# Finding the biaxial strain in the (110) plane that gives RuSn2 (I4/mcm) a target strain normal to the plane

Question: at which biaxial strain in the (110) plane does the strain normal to the plane of RuSn2 (I4/mcm) reach −1.4 %, within 0.1 %? Calculations with HSE06 in the unnamed plane-wave code answer it. Runs are available only at -2, -1, +1 and +2 %.

The first run is at +1 %. It gives −0.7 %. The value is too high, and a crystal that is stretched in a plane usually gets thinner across it. So +2 % comes next. It gives −1.4 %. This is within the tolerance. The search ends.